## Screening crystals of space group P4/mmm by their elastic constant C33

Our question is which of 9 crystals of space group P4/mmm has an elastic constant C33 equal to 261.2 GPa, within a tolerance of 8.0 GPa. We answer it by calculating one candidate at a time, with MACE-MPA-0 in MACE. The following table gives the mean nearest-neighbour distance for every candidate. These values were obtained in earlier calculations.

| candidate | mean nearest-neighbour distance (Å) |
|---|---|
| Ca2TiRuO6 | 2.10 |
| Al2GaCo3 | 2.48 |
| CoWSi2 | 2.46 |
| Al2Pt | 2.58 |
| HfSnPb2O6 | 2.23 |
| ZrVCN | 2.20 |
| ZnNiRu2 | 2.61 |
| Na2TiMoO6 | 2.06 |
| Co2RuMo | 2.60 |

To choose among the candidates, we can draw on earlier results for crystals of space group P4/mmm. In these, crystals with a larger mean nearest-neighbour distance mostly have a lower elastic constant C33. The first candidate is Al2Pt, with a calculated elastic constant C33 of 228.5 GPa. The result lies below the target. We therefore turn to CoWSi2, which has a smaller mean nearest-neighbour distance of 2.46 Å, and obtain 435.6 GPa. The result exceeds the target. Following the rule of thumb, we move to a larger mean nearest-neighbour distance and calculate Al2GaCo3, whose mean nearest-neighbour distance is 2.48 Å. The result is 282.9 GPa. At this point the search has no crystal to propose. With 261.2 GPa as the goal, the results so far and the rule we followed indicate a mean nearest-neighbour distance between 2.48 Å and 2.58 Å for the wanted crystal. None of the remaining candidates has a value in that range. For reference, the closest result was that of Al2GaCo3, at 282.9 GPa.